Progress on adjusting strain along [0001] under uniaxial stress to bring the mean nearest-neighbour distance of Si3Ge5 (P3m1) to a target value

Using r2SCAN in VASP 6.6.1, we search for the strain along [0001] under uniaxial stress that brings the mean nearest-neighbour distance of Si3Ge5 (P3m1) to 2.3703 Å, accepting any result within 0.0020 Å. We can run the calculation at -3.6, -2.4, -1.2 and 0 %, but not at settings between these values.

The search begins at -2.4 %, with a result of 2.3819 Å. Our current value was too high. Physics helps here: stretching a crystal usually moves its atoms apart. That fixes the side of the next setting, -3.6 %, and the run there gave 2.3698 Å. This result is inside the tolerance, so the search is complete.